# Selecting from crystals of space group R3m by band gap

The task is to find, among 10 crystals of space group R3m, a crystal with a band gap of 1.11 eV within 0.08 eV. We use r2SCAN in VASP and treat the candidates one by one. We take the crystal structures from relaxations carried out beforehand with PBEsol.

We know the mean atomic mass of all candidates in advance, as the table below shows.

| candidate | mean atomic mass (u) |
|---|---|
| VGaGe2 | 66.48 |
| Ga2SbAs | 84.03 |
| TaNbCo9W | 82.34 |
| MgSiN2 | 20.10 |
| CoPtRu2Si8 | 56.74 |
| Zn3Ga2O6 | 39.23 |
| ZrHfGeN | 89.09 |
| YAlIn2N4 | 50.19 |
| HfC | 95.25 |
| MgCd3Te2S2 | 85.11 |

The choice of the next candidate follows a trend seen in earlier results for crystals of space group R3m: a higher mean atomic mass mostly comes with a smaller band gap.

The first candidate is YAlIn2N4, and its band gap comes out as 1.92 eV.

Since the result exceeds the target, the next candidate has a higher mean atomic mass. We take TaNbCo9W (82.34 u) and find 0.00 eV.

A linear estimate from the last two results places the target near a mean atomic mass of 63.75 u. We take VGaGe2, the closest of those left at 66.48 u, and obtain 0.00 eV.

This result is too low, so we turn to a crystal with a lower mean atomic mass: CoPtRu2Si8, whose mean atomic mass is 56.74 u. It gives 0.00 eV.

This search does not reach its target of 1.11 eV. After four runs, the results and the guiding rule confine the mean atomic mass of the wanted crystal to values between 50.19 u and 56.74 u, a range that no untried candidate occupies. The value nearest to it is 1.92 eV, obtained for YAlIn2N4.